The question is which biaxial strain in the (100) plane brings the density of SiGeO4 (Cmmm) to 5.05 g/cm³, with a tolerance of 0.01 g/cm³. It is answered with PBE calculations in VASP. The available settings are limited to -1, -0.5, 0, +0.5 and +1 %.

Starting at 0 %, the result is 5.14 g/cm³.

The next run uses +0.5 % and gives 5.10 g/cm³. It was chosen because the value so far is too high and stretching a crystal usually lowers its density.

The last two runs define a straight line that meets the target at about +1.12 %. Running at the nearest available setting, +1 %, gives 5.06 g/cm³.

With this result the target of 5.05 g/cm³ is met within the tolerance, after three runs in total.

The following table gives every run described above, in chronological order.

| strain (%) | density (g/cm³) |
|---|---|
| 0 | 5.14 |
| 0.5 | 5.10 |
| 1 | 5.06 |